**A target minimum direct gap among crystals of three elements**

Which of 13 crystals of three elements has a minimum direct gap of 1.180 eV, within 0.050 eV, is determined by calculating the minimum direct gap for one candidate at a time with LDA in GPAW with local orbitals. The calculations were performed on structures relaxed in advance with r2SCAN+D3(BJ). Each candidate is listed below with its known mean atomic mass.

```json
[
  {"candidate": "ZrTiI8 (C2)", "mean atomic mass (u)": 115.43},
  {"candidate": "ZnSn5O6 (Pm)", "mean atomic mass (u)": 62.91},
  {"candidate": "WMoS4 (P-6m2)", "mean atomic mass (u)": 68.01},
  {"candidate": "HfSnS4 (P-3m1)", "mean atomic mass (u)": 70.91},
  {"candidate": "Mo2Se3S (Pmn2_1)", "mean atomic mass (u)": 76.81},
  {"candidate": "ZrHf4Se10 (P-3m1)", "mean atomic mass (u)": 106.33},
  {"candidate": "WMoSe4 (Cm)", "mean atomic mass (u)": 99.28},
  {"candidate": "Ga2SeS (Cm)", "mean atomic mass (u)": 62.62},
  {"candidate": "W4Se7S (P3m1)", "mean atomic mass (u)": 110.02},
  {"candidate": "Hf2TiS6 (C2/m)", "mean atomic mass (u)": 66.36},
  {"candidate": "MgSn5O6 (Pm)", "mean atomic mass (u)": 59.49},
  {"candidate": "Cu2WS4 (I-42m)", "mean atomic mass (u)": 62.74},
  {"candidate": "Ga3InTe4 (P3m1)", "mean atomic mass (u)": 104.30}
]
```

The choice is guided by earlier results for crystals of three elements, in which a higher mean atomic mass mostly came with a smaller minimum direct gap. A value of 0.258 eV is calculated for the first candidate, Ga3InTe4. As the last value lies below the target, ZnSn5O6, with a lower mean atomic mass of 62.91 u, follows. It yields 1.661 eV. A straight-line estimate through the last two results gives a mean atomic mass of about 77.10 u. The nearest remaining candidate, Mo2Se3S at 76.81 u, yields 1.208 eV. This result is close enough to 1.180 eV, and the crystal is taken as the one sought. In total, three runs were made.